### Search among crystals of space group I-4 for a given mean nearest-neighbour distance

Search among 12 crystals of space group I-4 for a mean nearest-neighbour distance of 2.390 Å, within 0.030 Å. Each candidate is calculated separately with r2SCAN, using the unnamed code.

For each candidate, the mean atomic mass is already available:

<table>
<tr><th>candidate</th><th>mean atomic mass (u)</th></tr>
<tr><td>CdCu2SiS4</td><td>49</td></tr>
<tr><td>ZrHfSi2O8</td><td>38</td></tr>
<tr><td>AuPS4</td><td>59</td></tr>
<tr><td>ZrSnS4</td><td>56</td></tr>
<tr><td>Mg2VGaP4</td><td>37</td></tr>
<tr><td>LiGa2AgSe4</td><td>71</td></tr>
<tr><td>Hf2NbGaO8</td><td>54</td></tr>
<tr><td>BeCu2GeSe4</td><td>66</td></tr>
<tr><td>AlGaCuSe4</td><td>68</td></tr>
<tr><td>ScAlCuAgS4</td><td>46</td></tr>
<tr><td>SnSiO4</td><td>35</td></tr>
<tr><td>YV2GaO8</td><td>32</td></tr>
</table>

Within crystals of space group I-4, earlier results show that candidates with a higher mean atomic mass mostly have a larger mean nearest-neighbour distance. The next candidate is chosen accordingly.

For LiGa2AgSe4, the first candidate, the calculated mean nearest-neighbour distance is 2.463 Å. Too high, so a lower mean atomic mass is chosen: BeCu2GeSe4, at 66 u. Result: 2.304 Å. From the last two results, a straight line places the target near a mean atomic mass of 69 u. Nearest among those left: AlGaCuSe4 (68 u). Result: 2.399 Å. This is the crystal that was looked for. The search took three runs.